The task is to find the pressure at which Co2Ge (P6_3/mmc) has a lattice parameter a of 3.9088 Å, within 0.0040 Å. The calculations use r2SCAN in VASP. Results can be obtained at 0, 5, 10 and 20 GPa only.

The search begins at 20 GPa, which gives 3.8695 Å.

So far the value is too low. It is known that pressure usually shortens the lattice parameters. This points to 5 GPa as the next setting. The result is 3.9322 Å.

Joined by a straight line, the last two runs reach the target at about 10.6 GPa. So the next run is at 10 GPa, the nearest setting available. It gives 3.9096 Å.

The result is close enough to the target. No further runs are needed.

The table lists each run described above, in order.

\begin{tabular}{lr}
\hline
pressure (GPa) & a (Å) \\
\hline
20 & 3.8695 \\
5 & 3.9322 \\
10 & 3.9096 \\
\hline
\end{tabular}